### A crystal with a specified isotopically pure lattice thermal conductivity at 300 K from among crystals of three elements

To find a crystal among 12 crystals of three elements with an isotopically pure lattice thermal conductivity at 300 K of 25.9 W/(m K) (within 4.0 W/(m K)), candidates were calculated one after another at the PBEsol level using the unnamed code. The transverse speed of sound of each candidate is known from earlier calculations and is listed in the following table.

```
candidate,transverse speed of sound (km/s)
In2BiAs (I-42d),1.725
MgHgTe2 (P3m1),1.431
In7Sb3As4 (R3m),1.983
Sr3SeS2 (P-3m1),2.833
SiGePb (C2/m),2.099
GaAlSb2 (Pmn2_1),2.462
BeHg2S3 (Imm2),1.928
AlGa4Sb5 (I-4m2),2.415
ZrGeO4 (Pmn2_1),4.306
AlGa4N5 (R3m),4.399
MgHg2Te3 (P3m1),1.392
ScAl5N6 (P3m1),5.136
```

For crystals of three elements, earlier results indicate that the isotopically pure lattice thermal conductivity at 300 K is mostly higher where the transverse speed of sound is higher. We use this to guide the choice.

Calculated first, MgHgTe2 has an isotopically pure lattice thermal conductivity at 300 K of 2.0 W/(m K).

Since the result falls short of the target, we moved to a higher transverse speed of sound and calculated SiGePb (2.099 km/s), obtaining 8.6 W/(m K).

Being too low, this led us to a candidate with a higher transverse speed of sound, namely AlGa4Sb5 (2.415 km/s), for which the calculation gives 24.8 W/(m K).

With this result, the search has found the crystal it was looking for, after three runs.